We look for the biaxial strain in the (010) plane that gives SiGeO4 (C222_1) an in-plane stress of 0.47 GPa, within 0.04 GPa. Each run is a PBEsol calculation in the unnamed code. Pick the setting from this list: -1, -0.5, +0.5 and +1 %. Other values cannot be run.

First we calculate at +0.5 %. This gives 0.22 GPa. So far the result is too low. We use a known fact here: more stretching needs more tensile stress. This points to +1 %, which gives 0.44 GPa. That meets the target of 0.47 GPa. No more runs are needed.